Screening crystals of space group P3m1 by effective hole mass

This exercise looks for an effective hole mass of 0.174 mₑ, within 0.010 mₑ, among 9 crystals of space group P3m1. Candidates are run one after the other with PBEsol+D3(BJ) in GPAW 26.7.0. Structure relaxation was done separately, with PBE+D3(BJ), before these runs. The following table gives the minimum direct gap of the candidates, taken from earlier calculations.

| candidate | minimum direct gap (eV) |
|---|---|
| Ga4TeSe2S | 0.51 |
| Sn2SeS3 | 1.01 |
| Ga3InS4 | 1.14 |
| Ga6In2Se5S3 | 0.67 |
| Al4Se3S | 2.12 |
| Sn3SeS5 | 1.12 |
| Al4TeSe2S | 1.24 |
| Li4I3Cl | 4.23 |
| GaIn3Se2S2 | 0.48 |

For crystals of space group P3m1, earlier results link a larger minimum direct gap to a larger effective hole mass in most cases. The choice of candidates follows this rule. For Ga6In2Se5S3, the first candidate, the calculation gives 0.231 mₑ. The result exceeds the target. We pick a crystal with a smaller minimum direct gap, GaIn3Se2S2 at 0.48 eV, and obtain 0.167 mₑ. This crystal is the one that was looked for, and the search ends.